Target: a minimum direct gap of 1.951 eV for WO3 (ReO3 type), within 0.007 eV, reached by adjusting the shear strain between [110] and [001]. Each run is an r2SCAN calculation in VASP 6.6.1. Only the settings 0, +1.5, +3 and +4.5 % can be used for runs.

The search begins at +1.5 %, which gives 1.996 eV.

This is too high. With one run, the direction is not yet known, so a second run is made at +4.5 %, giving 1.896 eV.

A linear estimate from the last two runs puts the target near +2.8 %. The closest setting available is +3 %, which gives 1.949 eV.

With this, the target of 1.951 eV is matched within the tolerance. The search ends here.